The question for CO2 (Pa-3) is at which pressure its minimum direct gap reaches 9.45 eV, within 0.04 eV. We answer it with TASK calculations in VASP. Structural relaxation was done separately and earlier, with HSE06+D3. For this study, runs are limited to 0, 1.5, 3 and 6 GPa, with nothing in between.

Starting point: 3 GPa, which gives 9.52 eV.

That is too high, and one run does not show which way to move, so the second run goes at 1.5 GPa. It gives 9.62 eV.

That was the wrong direction, so the following run is at 6 GPa instead. It gives 9.32 eV.

This one does not converge on a setting. The target, 9.45 eV, lies between what 3 GPa and 6 GPa give, and both are outside the tolerance. 3 GPa comes closest with 9.52 eV. Linear interpolation suggests about 4.1 GPa would hit it.